# Picking out one of the crystals that contain tin by its maximum zone-centre phonon frequency without LO shift

Using LDA in CP2K 2026.2, we calculate the maximum zone-centre phonon frequency without LO shift of 10 crystals that contain tin one at a time until one reaches 204.78 cm⁻¹, within 10.00 cm⁻¹.

From earlier calculations, each candidate has the following volume per atom:

| candidate | structure | volume per atom (Å³) |
|---|---|---|
| TiSnSe2S2 | P2/m | 21.1 |
| SnSeS | P3m1 | 23.0 |
| MoSnTe4 | P-6m2 | 27.2 |
| Ge5Sn2C | R3m | 21.4 |
| Cd3SnBr8 | P-6m2 | 30.5 |
| SnPbCS | P3m1 | 22.8 |
| Si7Sn | Pmm2 | 21.0 |
| CuSnO2 | P4/nmm | 13.8 |
| PbSnS2 | R-3m | 23.8 |
| GeSnO2 | P4/nmm | 14.9 |

Among crystals that contain tin, a larger volume per atom mostly goes with a lower maximum zone-centre phonon frequency without LO shift, according to earlier results. This guides our next pick.

1. Our first choice, TiSnSe2S2, yields 332.22 cm⁻¹.
2. That is too high, so we turn to a crystal with a larger volume per atom: SnSeS, with 23.0 Å³. It gives 309.91 cm⁻¹.
3. We need a lower value, so we choose MoSnTe4, with a larger volume per atom of 27.2 Å³. Its result is 280.29 cm⁻¹.
4. The value is too high. Next comes Cd3SnBr8, whose volume per atom of 30.5 Å³ is larger, and it gives 210.94 cm⁻¹.

The result lies within the tolerance of the target, which makes this the crystal we seek.